For SiO2 (P3_121), the aim is a lattice parameter c of 5.27 Å, within 0.02 Å. The question is what pressure gets there, and PBE calculations in Quantum ESPRESSO answer it. Not every setting is open to calculation. Runs can be carried out at 0, 5, 10 and 20 GPa only.

At 0 GPa, the starting point, the result is 5.51 Å. It is well established that pressure usually shortens the lattice parameters. Given that the current value is too high, 10 GPa is the natural next choice, and it yields 5.27 Å. That is within the tolerance, so the search ends after two runs.